Our goal is a crystal with a shear modulus of 29 GPa, allowing 1 GPa either way. There are 10 crystals of space group P-3m1 to choose from, and each calculation, done with PET-OMat-S+D3(BJ) in UPET, covers one of them.

From earlier calculations we already know the mean nearest-neighbour distance of every candidate:

```
candidate    mean nearest-neighbour distance (Å)
HfSeS                                       2.60
ZrSeS                                       2.62
Al2S3                                       2.36
SnBi2Sb2Te7                                 3.07
La2O3                                       2.43
Sc2O3                                       2.10
Bi3Te2Se                                    3.03
W2Te3Se                                     2.66
YSc2N3                                      2.29
Y2O3                                        2.27
```

For crystals of space group P-3m1, earlier results show the mean nearest-neighbour distance and the shear modulus mostly moving in opposite directions, so a larger mean nearest-neighbour distance suggests a lower shear modulus. That guides our choice.

Starting with ZrSeS, we get 27 GPa. Since the result is too low, HfSeS comes next. Its mean nearest-neighbour distance of 2.60 Å is smaller. The calculation gives 29 GPa. That matches the target of 29 GPa, so the search ends with this crystal.